Screening crystals that contain cobalt for a target net spin moment per atom

Which of 11 crystals that contain cobalt has a net spin moment per atom of 0.40 μB within 0.06 μB? The net spin moment per atom is calculated with rSCAN in GPAW, one candidate at a time. Prior to these calculations, the structures were relaxed with PBEsol. The density of states near the Fermi level of each candidate, known from earlier calculations, is listed below.

| candidate | DOS within 0.2 eV of the Fermi level (states/eV per atom) |
|---|---|
| FeCoPt (P3m1) | 0.9 |
| MnGaCo2 (Heusler) | 0.6 |
| Co3W (Cu3Au type) | 0.3 |
| CoPd (WC type) | 0.9 |
| Fe2CoPt (Pmmm) | 0.9 |
| Co3Mo (Cu3Au type) | 0.5 |
| CoCuAgSn (F-43m) | 0.3 |
| Al7Co (P-6m2) | 0.4 |
| CoNiPtRu (Pmmm) | 0.6 |
| CoPd (CsCl type) | 0.8 |
| Co2NCl (P3m1) | 0.7 |

The choice uses the trend found earlier for crystals that contain cobalt: a higher density of states near the Fermi level mostly comes with a larger net spin moment per atom. We start with CoNiPtRu, whose net spin moment per atom comes out as 1.26 μB. Being too high, the result calls for a lower density of states near the Fermi level. CoCuAgSn, with 0.3 states/eV per atom, gives 0.39 μB. This result is within tolerance of the target, so this is the crystal sought.